For In4Sb2AsP (R3m), the biaxial strain in the (0001) plane is sought at which the volume per atom equals 31.465 Å³ to within 0.030 Å³. The volume per atom is calculated with PBE using VASP 6.6.1. Only the settings -1.5, -1, -0.5 and 0 % were available for the calculations.

A first calculation was made at -1 %. It gave 31.716 Å³. It is known that stretching a crystal usually gives it more volume. As the present value is too high, the search moved to -1.5 %, which gave 31.485 Å³. The result agrees with the target of 31.465 Å³ within the tolerance, so no further runs are needed. The search took two runs.